# Exercise: a search through crystals that contain manganese for a chosen Fermi velocity

Which of 9 crystals that contain manganese has a Fermi velocity of 5.3 ×10⁵ m/s, within 0.1 ×10⁵ m/s? We calculate the Fermi velocity with LDA in Quantum ESPRESSO, one candidate at a time. The structures used here come from an earlier relaxation with PBEsol.

For every candidate, the mean atomic mass is known in advance. Here are the values:

```
candidate,structure,mean atomic mass (u)
ScMnCoMo,P4mm,63.69
ScZrMnCo,P4mm,62.51
MnPt2Sb,Heusler,141.71
MnFeNi2,Pmmm,57.04
ScVMnCo,P4mm,52.44
Mn2NiCu,R3m,58.03
MnFeCoNi,Pmmm,57.10
MnNi2Sb,Heusler,73.52
MnAlCo2,Heusler,49.95
```

Earlier results tell us something useful here: among crystals that contain manganese, the Fermi velocity is mostly higher when the mean atomic mass is higher. The choice of candidates follows this trend.

1. Starting with Mn2NiCu, we get a Fermi velocity of 2.5 ×10⁵ m/s.
2. Too low. Next is MnNi2Sb, whose mean atomic mass is higher, at 73.52 u. Its result is 4.5 ×10⁵ m/s.
3. The result is below the target. We therefore pick a crystal with a higher mean atomic mass, MnPt2Sb (141.71 u), and get 5.5 ×10⁵ m/s.

The search ends here without a hit. The rule that guided it, combined with what we computed, points to a mean atomic mass somewhere from 73.52 u to 141.71 u. There is no untried candidate in that interval, so we stop. For the record, the closest result was the one for MnPt2Sb, at 5.5 ×10⁵ m/s.